## Dependence of the lattice parameter c of SrClF (P4/nmm) on share of Sr replaced by Ba

Calculations with PBE in VASP are used to determine the share of Sr replaced by Ba at which SrClF (P4/nmm) has a lattice parameter c of 7.18 Å, within 0.01 Å. Calculations are available only at 0, 25, 50, 75 and 100 %, so the question can be answered only for these settings.

At 0 %, the initial calculation yields 7.06 Å.

Because the opening run at the extreme end of the range already produced a value below the target, the search could move in one direction only. At 50 % the result was 7.18 Å.

That value is acceptable, and the search is complete.